The question is which biaxial strain in the (010) plane gives TaAu3Te2S2 (Cmm2) a minimum direct gap of 1.39 eV, with a tolerance of 0.01 eV. r2SCAN calculations in the unnamed code settle it. The available settings are -2.4, -1.6, -0.8 and 0 %. No other setting can be run.

The search begins at -0.8 %, with a result of 1.44 eV.

Since the result is too high and a single run says nothing about direction, -1.6 % is tried next. The result is 1.39 eV. That meets the target: at -1.6 %, the result is 1.39 eV, after two runs.